# Screening crystals with the wurtzite structure for a target band gap

Target: a band gap of 2.7 eV, within 0.2 eV, among 8 crystals with the wurtzite structure. Candidates are computed in turn with HSE06@PBE in GPAW 26.7.0. Before these calculations, the crystal structures had been relaxed with PBEsol. The mean atomic mass of each candidate is already known:

| candidate | mean atomic mass (u) |
|---|---|
| MgSe | 51.64 |
| BAs | 42.87 |
| AlN | 20.49 |
| LiF | 12.97 |
| GeC | 42.32 |
| GaN | 41.87 |
| ZnO | 40.69 |
| BN | 12.41 |

Earlier results for crystals with the wurtzite structure show that a higher mean atomic mass mostly goes with a smaller band gap, which guides the choice.

The search starts with AlN, which gives 5.5 eV. This is too high. The next candidate should have a higher mean atomic mass. ZnO, at 40.69 u, gives 2.6 eV. With this result the search has found its crystal, after two runs.